The density of Ba2HfTiO6 (P4/mmm) depends on the biaxial strain in the (110) plane. The setting at which it reaches 7.521 g/cm³, within 0.020 g/cm³, is located here by calculations with r2SCAN in VASP. Only the settings -3, -2, -1 and 0 % are accessible to calculation.

The first run, at −2 %, gives 7.474 g/cm³.

The next run uses −3 % and gives 7.580 g/cm³. This setting was chosen because the value so far was too low, and stretching a crystal usually lowers its density. The search ends without a setting that satisfies the tolerance. The closest result, 7.474 g/cm³, belongs to −2 %. The target of 7.521 g/cm³ lies between the results for −3 % and −2 %, and a straight line between them meets it at about −2.4 %.